Finding the thickness of a film with (100) faces that gives CuSbS2 (Pnma) a target electron affinity

Runs with PBE+D3(BJ) in CP2K 2026.2 are used to find the thickness of a film with (100) faces at which the electron affinity of CuSbS2 (Pnma) equals 4.71 eV within 0.01 eV. All structures were taken after a relaxation with PBEsol. Calculations are available only at the following settings: 6, 9, 12 and 15 Å.

A first calculation at 15 Å yields 4.78 eV.

Starting at an extreme setting gave a value above the target. The remaining candidates therefore all lie on one side, and 12 Å is tried next. The result is 4.74 eV.

The last step did not go far enough. At 6 Å the result is 4.65 eV.

Since the target falls between the runs at 6 Å and 12 Å, we try 9 Å, between them, and obtain 4.71 eV.

The search is complete, since the result now meets the target of 4.71 eV within the tolerance. It used four runs.